The question is which biaxial strain in the (001) plane gives TaAl3 (I4/mmm) a volume per atom of 16.1 Å³, to within 0.1 Å³, and it is answered by HSE06 calculations in the unnamed plane-wave code. Calculations are available only at -1, 0, +1 and +2 %, so the answer has to be chosen from among these settings.

The first run, at 0 %, gives 15.7 Å³. We know that stretching a crystal usually gives it more volume. With the value so far too low, this tells us to continue with +2 %, and that run yields 16.2 Å³. Since this lies within the tolerance of the target value, we stop here, having made two runs in total.